# Tuning the electronic permittivity of CaS (rock salt) by biaxial strain in the (111) plane

Runs with PBE in VASP 6.6.1 are used to find the biaxial strain in the (111) plane at which CaS (rock salt) reaches an electronic permittivity of 5.030. A deviation of up to 0.004 is accepted. Runs are possible only at -1.2, 0, +1.2 and +2.4 %.

First run: at 0 %, the value is 4.991. The value is below the target. The direction is not yet known, so a second run follows at +2.4 %. It gives 4.940. A straight line through the two latest points suggests −1.8 %. Running at −1.2 %, as close as the settings allow, gives 5.028. This falls within the tolerance of the target value, 5.030. The search ends after three runs.

Here are the runs described above, listed in the order made.

| strain (%) | electronic relative permittivity |
|---|---|
| 0 | 4.991 |
| 2.4 | 4.940 |
| −1.2 | 5.028 |